Pressure as a means of setting the band gap of Mg2SeS (P3m1)

The question taken up next concerns Mg2SeS (P3m1): which pressure gives it a band gap of 3.0 eV, to within 0.1 eV? It is settled by calculations with BLYP in SIESTA 5.4.2. Calculations are available at 0, 2, 4 and 6 GPa and at no other settings.

At 0 GPa, the starting point, the result is 2.8 eV.

Too low a value from the first run, made at the end of the available range, leaves only one direction open. The next run therefore uses 2 GPa and gives 3.0 eV. This lies within the tolerance of the target, and the search ends after two runs.